# BN (P6_3/mmc) and pressure: a step-by-step search for a wanted volume per atom

This search asks which pressure gives BN (P6_3/mmc) a volume per atom of 7.73 Å³, with a tolerance of 0.04 Å³. The answer comes from a series of calculations with LDA in SIESTA 5.4.2. Only 0, 1.5, 3 and 6 GPa are available as settings for the runs, and any answer must be chosen from among them.

At 0 GPa, the starting point of the search, the result is 8.47 Å³. Since the result so far is too high and since pressure lowers the volume per atom, the sensible next step is 3 GPa. Running it gives 8.02 Å³. If we draw a straight line through the two most recent results, it meets the target near 4.9 GPa. We therefore run at 6 GPa, the closest available setting, and get 7.73 Å³. The result lies within the tolerance, which means the search is finished. Reaching 7.73 Å³ took three runs.